## Candidates for a given volume per atom from crystals that contain tellurium

This search covers 9 crystals that contain tellurium. The target is a volume per atom of 34.8 Å³, within 0.4 Å³. PET-OMat-S calculations in UPET 0.3.1 are run for one candidate at a time. Below, the candidates are listed with their known mean atomic mass.

| candidate | mean atomic mass (u) |
|---|---|
| ZnCdHg3Te4Se (Cm) | 136.9 |
| TaVTe4Se4 (P2) | 105.8 |
| Zn5Te2S3 (R3m) | 67.8 |
| Pb5TeSe2S2 (R-3m) | 138.6 |
| Bi2TeO6 (Cmce) | 71.3 |
| RhTe2 (Pnnm) | 119.4 |
| CdNiTe2 (Cm) | 106.6 |
| InAuTe2 (R3m) | 141.7 |
| Cd5Te3Se2 (I-4m2) | 110.3 |

Within crystals that contain tellurium, the mean atomic masses and volumes per atom from earlier results mostly rise together. A higher mean atomic mass thus points to a larger volume per atom. This guides which candidate is tried next. The search begins with Cd5Te3Se2, which gives a volume per atom of 33.7 Å³. The result falls short of the target. So we choose RhTe2, whose mean atomic mass is higher at 119.4 u. Its result is 24.4 Å³. Against the trend, RhTe2 gives a result further from the target. The search goes on, with mean atomic mass as a guide but not a rule. Since the value is too low, a higher mean atomic mass is needed. InAuTe2, with 141.7 u, gives 34.9 Å³. The tolerance is met by this crystal. The search took three runs in total.